### Searching among crystals that contain strontium for a given formation energy

This section searches 11 crystals that contain strontium for a formation energy of -2.62 eV/atom, with a tolerance of 0.09 eV/atom. The formation energy is calculated for each candidate in turn, with PBE in VASP. The table below lists the volume per atom of every candidate, taken from earlier calculations.

| candidate | structure | volume per atom (Å³) |
|---|---|---|
| SrMgBr4 | R-3m | 30.713 |
| BaSrNb2O6 | Fm-3m | 13.746 |
| SrNi2As2 | P4/nmm | 17.634 |
| SrCaH4 | Pmn2_1 | 13.435 |
| Sr2ZrHfO6 | P4/mcc | 14.056 |
| SrCaHfRuO6 | F-43m | 13.018 |
| Sr2RuPbO6 | P4/mmm | 14.528 |
| Sr3HfMn2O9 | P4/mmm | 12.400 |
| SrHgPbSe3 | P-6 | 39.635 |
| Ba6Sr6Pb4S3O | Fmm2 | 38.468 |
| Sr2NbBiO6 | P4/mmm | 15.569 |

In earlier results for crystals that contain strontium, volume per atom and formation energy have mostly risen together, a larger volume per atom going with a higher formation energy. This helps decide which candidate to try.

The calculation for SrHgPbSe3, the first candidate, gives -0.53 eV/atom.

To bring the value down, a crystal with a smaller volume per atom is chosen: SrNi2As2, at 17.634 Å³. It gives -0.66 eV/atom.

The result is above the target. The next candidate, Sr3HfMn2O9, has a smaller volume per atom of 12.400 Å³ and gives -2.60 eV/atom.

This crystal is the one that was looked for, so the search ends after three runs.